Runs with PBEsol in VASP determine the pressure at which NbO2 (rutile) has a mean nearest-neighbour distance of 1.983 Å, within 0.002 Å. Only the settings 0, 3, 6, 9 and 12 GPa are available for this search.

At 0 GPa, the first calculation gives 2.011 Å. The current value is too high. It is known that pressure usually brings the atoms closer together. This points the search to 3 GPa, and the run there gives 2.001 Å. By a linear estimate from the last two runs, the target lies at about 8.4 GPa. At the nearest setting, 9 GPa, the result is 1.984 Å. This lies within the tolerance, so the search stops here.